**Finding a crystal with a given electron affinity among films with (010) faces**

Calculations with WC in SIESTA are used to search 9 films with (010) faces. The target is an electron affinity of 4.59 eV, with a tolerance of 0.06 eV. One candidate is calculated at a time. The crystal structures had been relaxed beforehand with r2SCAN.

The band gap of each candidate is known from earlier calculations. The values are listed below.

```
candidate           crystal structure    film  band gap (eV)
CuPbAsO4(010)                     P-1  11.4 Å           2.08
Ge2Sb2Te5(010)                     Cm   6.0 Å           0.79
ZnSnAsP(010)                       Cc   8.1 Å           0.65
ScTaO4(010)                      P2/c  17.0 Å           3.95
Na5LiC6(010)                     Imm2   6.1 Å           3.65
Al3GaIn2As3P3(010)                 Cm   6.1 Å           0.56
In3SbAsP(010)                      Cm   8.9 Å           1.07
AlGaInAs3(010)                   Imm2   8.2 Å           1.07
Li2TiO3(010)                     C2/c   4.3 Å           2.13
```

Earlier results for films with (010) faces show a pattern. Those with a larger band gap mostly have a smaller electron affinity. This guides the choice of candidates.

The first candidate is Li2TiO3(010). Its electron affinity comes out as 3.75 eV. The value is too low. A smaller band gap is called for, so In3SbAsP(010) comes next (1.07 eV). The result is 3.74 eV. The rule of thumb fails for In3SbAsP(010). Its result lies further from the target. So the band gap is only a partial guide, and the search continues. Since the value is too low, I choose a crystal with a smaller band gap, namely Al3GaIn2As3P3(010) at 0.56 eV. Its result is 4.61 eV. This crystal meets the requirement, and the search ends.